# Choice of biaxial strain in the (0001) plane for a required mean nearest-neighbour distance in BiSbTe2Se (R3m)

This memo tracks a search on BiSbTe2Se (R3m). The biaxial strain in the (0001) plane is varied until the mean nearest-neighbour distance is 3.0511 Å within 0.0020 Å. All runs use PBE+D3(BJ) in VASP. Results can be obtained only for 0, +1.2, +2.4 and +3.6 %.

Start at +1.2 %. Result: 3.0285 Å. It is known that stretching a crystal usually moves its atoms apart. The value is too low, so +3.6 % is the next setting. It gives 3.0512 Å. This is within the tolerance. The search ends after two runs. Between the runs, the interpolated setting for 3.0511 Å is about +3.59 %.